Search over biaxial strain in its plane for a chosen minimum direct gap of In2SeS (single layer)

Target for In2SeS (single layer): a minimum direct gap of 1.88 eV, within 0.01 eV. I vary the biaxial strain in its plane and calculate each setting with r2SCAN in VASP. The geometries come from an earlier relaxation with PBE. My calculations are restricted to 0, +0.5, +1 and +1.5 %, so the answer has to come from those runs.

The first setting I try is 0 %. Result: 2.04 eV.

Result of the first run too high, and that run used the extreme setting at its end of the range. So I can only move one way. +0.5 % gives 1.96 eV.

From a straight line through the last two runs the target should lie at about +1.00 %. At +1 %, the closest I can use, I get 1.88 eV.

That is inside the tolerance, and I need no further runs.